We searched 10 crystals of space group P-6m2 for one with an elastic constant C13 of 166.67 GPa, within 3.00 GPa, computing the elastic constant C13 of each candidate in turn with PBEsol in the unnamed code.

Earlier calculations provide the volume per atom for the candidates, as summarised in the table.

```json
[
  {"candidate": "HfTaAlC", "volume per atom (Å³)": 15.038},
  {"candidate": "NbCo6W", "volume per atom (Å³)": 11.317},
  {"candidate": "NbAlWC", "volume per atom (Å³)": 13.662},
  {"candidate": "TiAl2Rh", "volume per atom (Å³)": 15.053},
  {"candidate": "TiGa2Ag", "volume per atom (Å³)": 15.994},
  {"candidate": "Ta4NbC5", "volume per atom (Å³)": 11.320},
  {"candidate": "K2ZnCdAs2", "volume per atom (Å³)": 27.761},
  {"candidate": "ZrTaCu2", "volume per atom (Å³)": 15.798},
  {"candidate": "Ni2SbAs", "volume per atom (Å³)": 15.390},
  {"candidate": "LaScIn2O6", "volume per atom (Å³)": 14.573}
]
```

Among crystals of space group P-6m2, a larger volume per atom has mostly gone with a lower elastic constant C13 in earlier results, and this guides which candidate to try.

The search began with ZrTaCu2, with a result of 92.67 GPa.

Too low, so a smaller volume per atom was needed next. NbCo6W, with a volume per atom of 11.317 Å³, yields 167.83 GPa.

The target, 166.67 GPa, is thus matched within the tolerance, and the search ends with this crystal after two runs.